The in-plane stress of W3Mo2 (C2/m) is to reach −3.915 GPa, within 0.900 GPa, by a suitable choice of biaxial strain in the (010) plane. Calculations with PET-OMAD-S in UPET 0.3.1 find it. Runs are possible only at -2, -1, +1 and +2 %.

We begin at +2 % and obtain 7.921 GPa. With the value too high and given that more stretching needs more tensile stress, the search moves to −1 %. Result: −4.391 GPa. The result meets the target −3.915 GPa within the tolerance, so no further run is needed.